### Reaching a chosen density of states near the Fermi level in Sr3Ru2Br2O5 (I4/mmm) by adjusting biaxial strain in the (001) plane

At which biaxial strain in the (001) plane does the density of states near the Fermi level of Sr3Ru2Br2O5 (I4/mmm) reach 0.646 states/eV per atom, within 0.004 states/eV per atom? To answer this, calculations with PBE in CP2K 2026.2 are run at several settings. Before these calculations, the crystal structures had been relaxed with a different method, namely PBEsol. Runs can be made at -3, -1.5, 0, +1.5 and +3 %, but not at values in between or beyond these.

The search opens with a run at 0 %, and the result is 0.617 states/eV per atom. So far the value is below the target. To learn which way to go, we make a second run at −1.5 %, and it returns 0.616 states/eV per atom. The last step went the wrong way, so the next run is at +1.5 %, on the other side. It gives 0.632 states/eV per atom. If the last two results are joined by a straight line, the target falls at about +4.1 %. The closest setting on offer is +3 %, which gives 0.648 states/eV per atom. The result is close enough to the target value of 0.646 states/eV per atom to fall within the tolerance, and the search is complete after four runs.

The table below lists all of the runs described above, in the order in which they were made.

```
strain (%)  DOS within 0.4 eV of the Fermi level (states/eV per atom)
0                                                               0.617
−1.5                                                            0.616
1.5                                                             0.632
3                                                               0.648
```